Search over the biaxial strain in the (100) plane for a specified volume per atom in Ba2TiSnO6 (P4/mmm)

The aim here is to find the biaxial strain in the (100) plane at which Ba2TiSnO6 (P4/mmm) has a volume per atom of 13.70 Å³, within 0.02 Å³, using PBEsol calculations in VASP. The permitted settings are fixed at -0.8, 0, +0.8 and +1.6 %, and no other values can be requested.

The search begins with a run at 0 %. The result is 13.40 Å³. Because stretching a crystal usually gives it more volume and the current value is too low, the workflow selects +0.8 % as the next setting. It returns 13.54 Å³. A straight line through the last two runs reaches the target at about +1.71 %. The nearest available setting is +1.6 %, which gives 13.69 Å³. This meets the target of 13.70 Å³ within the tolerance, which concludes the search.

A complete list of the runs, in chronological order, is given below.

| strain (%) | volume per atom (Å³) |
|---|---|
| 0 | 13.40 |
| 0.8 | 13.54 |
| 1.6 | 13.69 |